The goal is a maximum zone-centre phonon frequency without LO shift of 883.47 cm⁻¹ for MgO2 (Pa-3), within 0.70 cm⁻¹, by adjusting the strain along [001] under uniaxial stress. The runs below were done with WC in SIESTA. The set of settings is fixed at -3, -1.5, 0, +1.5 and +3 %, and runs outside that set are not possible.

Starting at 0 %, the calculation gives 890.74 cm⁻¹. That is too high, and from one run alone it is not clear which way to go, so a second run is made at +1.5 %. It gives 887.22 cm⁻¹.

The linear estimate from the last two runs is about +3.1 %. The nearest setting I can use is +3 %, and it gives 883.08 cm⁻¹. That falls within the tolerance around the target, which ends the search.